**Pressure and the density of Ta4NbVN6 (P-6)**

For Ta4NbVN6 (P-6), the question is which pressure gives a density of 12.149 g/cm³ within 0.010 g/cm³. Each run is an r2SCAN calculation in VASP. The entries for this crystal cover 0, 2.5, 5 and 7.5 GPa and no other settings.

Starting at 5 GPa, the run gives 12.052 g/cm³. The current result is too low, and pressure raises the density. The search therefore moves to 7.5 GPa. This gives 12.143 g/cm³. With this run the target of 12.149 g/cm³ is reached within the tolerance, after two runs in all.